Among 11 crystals of space group R3, one with a density of states near the Fermi level of 0.402 states/eV per atom is wanted. Results within 0.020 states/eV per atom count as a match. The density of states near the Fermi level comes from r2SCAN calculations in the unnamed code, done for one candidate after another. The atomic positions and cells were relaxed with PBE beforehand. The table below shows the known mean atomic mass of each candidate.

```
candidate   mean atomic mass (u)
TiRu2BiO6                     55
FeCo3Si3Ge                    49
Co3PtSi3Ge                    66
Ta3W4                        183
FeRuBi2O6                     67
Ni4Si3Ge                      49
Mg2ZrVS6                      38
TiFe2BiO6                     46
Co3RuSi3Ge                    54
CoNi3Si4                      43
Co3PdSi3Ge                    55
```

Earlier results for crystals of space group R3 show a trend. Those with a higher mean atomic mass mostly have a higher density of states near the Fermi level. We use this to guide the choice. The first crystal to be calculated is Co3RuSi3Ge. It gives 0.459 states/eV per atom. This is too high. The next choice is Mg2ZrVS6, which has a lower mean atomic mass of 38 u. Its result is 0.394 states/eV per atom. This crystal meets the target. No further candidates need to be checked.